**Search among crystals that contain boron for a target shear modulus**

Among 12 crystals that contain boron, a crystal with a shear modulus of 77 GPa, to within 6 GPa, was sought. Candidates were calculated one after another with PET-OMat-S, using UPET 0.3.1.

Values of the formation energy for each candidate were available from earlier calculations and are listed in the following table.

| candidate | formation energy (eV/atom) |
|---|---|
| Ga3InBAs5 (R3m) | -0.0870 |
| InB2AsP2 (P3m1) | 0.1087 |
| Zr2MnMoB8 (Pmmm) | -0.6140 |
| FeNi2OsB4 (Pm) | -0.1994 |
| BaGa2B2 (I4/mmm) | 0.2786 |
| Cr2WB3 (Amm2) | -0.4517 |
| Sc3Al3Ga2In3BN12 (P3) | -0.8076 |
| InBN2 (I-42d) | -0.2829 |
| AlB3As2P2 (R3m) | -0.0998 |
| Sc3B5P8 (Pm) | -0.4012 |
| AlBSbAs (Pmm2) | 0.1615 |
| Fe5SnB2 (I4/mcm) | -0.0886 |

Among crystals that contain boron, a higher formation energy had been found mostly to go with a lower shear modulus in earlier results. The search made use of this trend.

InB2AsP2 was calculated first, and its shear modulus was found to be 51 GPa. As the value fell short of the target, the next candidate was Fe5SnB2, whose formation energy was lower at -0.0886 eV/atom. The result was 74 GPa. This crystal satisfied the requirement of 77 GPa, and the search closed after two runs.